# Finding the pressure that gives Si11Ge3 (Imm2) a chosen lattice parameter a

For Si11Ge3 (Imm2), the lattice parameter a should reach 3.86 Å, within 0.01 Å. The pressure needed is found with r2SCAN+rVV10 in VASP 6.6.1. Calculations are available only at 0, 1.5, 3 and 6 GPa.

At 0 GPa, the first run gives 3.88 Å. The value so far is too high. Since pressure usually shortens the lattice parameters, the next setting is 3 GPa, which gives 3.84 Å.

A linear estimate from the last two runs puts the target near 1.5 GPa. The closest available setting is 1.5 GPa, which gives 3.86 Å. This is within the tolerance, so the search ends after three runs.